Which of 13 crystals that contain zinc reaches a band gap of 3.4 eV, within 0.1 eV? To answer this, I computed the band gap of one candidate at a time with HSE06+D3(BJ) in VASP. The crystal structures were relaxed beforehand with PBE.

The candidates and their known mean atomic masses are shown in the table below.

| candidate | structure | mean atomic mass (u) |
|---|---|---|
| ZnSiN2 | P3m1 | 30.4 |
| Mg3Zn3P4 | P-43m | 39.3 |
| ZnCdGe2O6 | R3 | 41.9 |
| ZnCdHgSe3 | P3m1 | 102.5 |
| ZnCdSn2O6 | R3 | 51.1 |
| Zn2CdTe3 | P3m1 | 104.3 |
| MgZnSi2N4 | Pc | 25.2 |
| MgZn2Si3N6 | P31m | 26.9 |
| ZnPbTeSe | R3m | 119.8 |
| Mg3ZnHg2S6 | P3m1 | 61.0 |
| ZnCdTeSe | R3m | 96.1 |
| ZnGeN2 | Pna2_1 | 41.5 |
| ZnCdSi2O6 | R3 | 33.0 |

Within crystals that contain zinc, earlier calculations show that the band gap mostly moves against the mean atomic mass, such that a higher mean atomic mass means a smaller band gap. The search followed this trend.

I began with ZnCdSi2O6 and found a band gap of 4.5 eV. The value exceeds the target. I therefore chose a candidate with a higher mean atomic mass, namely Mg3ZnHg2S6 (61.0 u), and obtained 2.0 eV. Drawing a straight line through the two most recent points, I expect the target at a mean atomic mass of roughly 45.3 u. I therefore calculated ZnCdGe2O6, whose mean atomic mass of 41.9 u is the closest left, and obtained 3.4 eV. This matches the target of 3.4 eV within the tolerance, so the search ended here after three runs.